Using GPAW 26.7.0 with LDA, we screen 13 crystals that contain tellurium one by one for a Fermi velocity of 2.1 ×10⁵ m/s within 0.2 ×10⁵ m/s. All crystal structures had been relaxed with rev-vdW-DF2 prior to these calculations.

Already known for all candidates is the mean atomic mass, shown below.

| candidate | structure | mean atomic mass (u) |
|---|---|---|
| CdPbTe2 | Cm | 143.70 |
| GaTe | zinc blende | 98.66 |
| Fe2TeSe | P4mm | 79.57 |
| PtTe | R-3m | 161.34 |
| CdTe2C | R3m | 94.91 |
| MnFeTeSe | Pmm2 | 79.34 |
| CoTe2 | CdI2 type | 104.71 |
| FeTe | P4/nmm | 91.72 |
| GaTe | rock salt | 98.66 |
| HgSnTeS | Amm2 | 119.74 |
| Cr2TeSe | P4mm | 77.64 |
| PdTe2 | CdI2 type | 120.54 |
| CdSnTe2 | P4mm | 121.58 |

Earlier results show that crystals that contain tellurium with a higher mean atomic mass mostly have a higher Fermi velocity. The selection follows this trend.

The calculation begins with CdSnTe2 and yields 4.6 ×10⁵ m/s. To lower the result, the next candidate has a lower mean atomic mass: GaTe (zinc blende) at 98.66 u, yielding 4.1 ×10⁵ m/s. This is too high, so a crystal with a lower mean atomic mass follows: MnFeTeSe (79.34 u), giving 3.0 ×10⁵ m/s. The result exceeds the target. Next is Cr2TeSe, with a lower mean atomic mass of 77.64 u, which yields 2.1 ×10⁵ m/s. This crystal fulfils the requirement, and the search is complete after four runs.